Which of 8 crystals of space group R-3m has a density of states near the Fermi level of 0.426 states/eV per atom, within 0.010 states/eV per atom? The density of states near the Fermi level was calculated with PBEsol+SOC in VASP, one candidate at a time. The geometries used here come from an earlier relaxation with r2SCAN, not with the method that produced the tabulated values.

The table below gives the mean atomic mass of each candidate, which is known beforehand.

```
candidate  mean atomic mass (u)
Zr3C2                        60
NiAgO2                       50
NiPdO2                       49
MgSn2Bi2                    136
MgSn2Sb2                    101
MgSn2P2                      65
CoPtO2                       72
MgSn2As2                     82
```

Within crystals of space group R-3m, the mean atomic mass and the density of states near the Fermi level have mostly moved in opposite directions in earlier results: a higher mean atomic mass, a lower density of states near the Fermi level. That helps decide where to look. The search begins with MgSn2As2, which gives 0.271 states/eV per atom. Since the value is too low, the next candidate should have a lower mean atomic mass. That is NiAgO2, at 50 u, and it yields 0.583 states/eV per atom. The last two results, joined by a straight line, suggest a mean atomic mass of about 66 u. The nearest candidate still available is MgSn2P2 at 65 u. It gives 0.276 states/eV per atom. Drawing a straight line through the two most recent results gives a mean atomic mass of roughly 58 u. Among those left, Zr3C2 (60 u) is nearest, and its result is 0.428 states/eV per atom. This crystal is the one we were looking for, so the search stops here.